We look among 12 crystals that contain scandium for one with a mean nearest-neighbour distance of 2.34 Å, within 0.04 Å. The candidates are calculated one after the other with SevenNet-l3i5, using SevenNet. The mean atomic mass is already known for every candidate and is listed in the table below.

| candidate | structure | mean atomic mass (u) |
|---|---|---|
| YScInN3 | I4mm | 48.45 |
| ScZrTaO6 | P4_2nm | 45.90 |
| ScInN2 | C2/m | 46.95 |
| Y2ScGaN4 | I4/mmm | 43.56 |
| ScZr3HfAlN2 | P3m1 | 69.01 |
| ScTaGe2O6 | P4/mmm | 46.72 |
| CaLaScO4 | I4mm | 41.13 |
| Sc3Tl | Cu3Au type | 84.81 |
| Ba2ScTiO6 | Fm-3m | 46.35 |
| ScTaO4 | Pc | 48.32 |
| ScTl3F6 | Fm-3m | 77.21 |
| Sc2GeTe4 | I-4m2 | 96.13 |

Among crystals that contain scandium, a higher mean atomic mass has mostly gone together with a larger mean nearest-neighbour distance in earlier results, and this is used to choose among the candidates.

Starting with CaLaScO4, we obtain a mean nearest-neighbour distance of 2.03 Å. That is too low, so the next candidate is a crystal with a higher mean atomic mass: YScInN3, whose mean atomic mass is 48.45 u. It gives 2.28 Å. Since the value falls short of the target, the next candidate should have a higher mean atomic mass. This is ScTl3F6, at 77.21 u, which yields 2.36 Å. This crystal meets the requirement, and the search is complete.